Calculations with PBEsol in VASP 6.6.1 were made, one candidate at a time, to find which of 10 crystals that contain selenium reached a band gap of 1.65 eV, within 0.07 eV. The following table lists the known mean atomic mass of each candidate.

```
candidate             mean atomic mass (u)
In2CdSe4 (spinel)                       94
MnFePb4Te2Se4 (P3m1)                   126
InAgSe2 (P-4m2)                         95
MgBe3Se2S2 (R3m)                        34
Ge2SnPbSe4 (P4/mmm)                     98
ZrSi2GeSe8 (I-4)                        71
Cd5Te4Se (I-4)                         115
ZrSeS (C2)                              67
Mg5ZnCdSe7 (Imm2)                       61
Zn3SeS2 (Imm2)                          57
```

Earlier results for crystals that contain selenium showed that those with a higher mean atomic mass mostly had a smaller band gap, and this guided the choice of candidates.

1. The calculation for Mg5ZnCdSe7, the first candidate, gave 0.29 eV.
2. To bring the value up, the search moved to a lower mean atomic mass: MgBe3Se2S2, with 34 u, gave 1.66 eV.

This crystal therefore matched the target of 1.65 eV, and the search was complete after two runs.